The target is a band gap of 1.7 eV, with a tolerance of 0.1 eV. We compute candidates from 10 crystals that contain aluminium one after the other, using r2SCAN+D3(BJ) in GPAW 26.7.0. Before the search starts, we list the mean nearest-neighbour distance of each candidate from earlier calculations.

| candidate | structure | mean nearest-neighbour distance (Å) |
|---|---|---|
| AlGaTe2 | P3m1 | 2.57 |
| AlInP2 | P3m1 | 2.41 |
| BaAl2C2 | P-3m1 | 2.28 |
| AlGa3Sb4 | P3m1 | 2.64 |
| Al2GaP3 | Cc | 2.36 |
| AlGa2N3 | P3m1 | 1.92 |
| AlInSbAs | Pmm2 | 2.57 |
| AlBAs2 | R3m | 2.18 |
| Al2BAs2P | I-4m2 | 2.26 |
| AlN | rock salt | 2.02 |

Among crystals that contain aluminium, a larger mean nearest-neighbour distance has mostly gone together with a smaller band gap in earlier results, and the search makes use of this.

1. The first candidate is AlGa3Sb4, and its band gap comes out as 0.6 eV.
2. The result lies below the target. We move to a smaller mean nearest-neighbour distance and choose AlInP2 (2.41 Å), which yields 1.8 eV.

With its value inside the tolerance around the target of 1.7 eV, this crystal completes the search after two runs.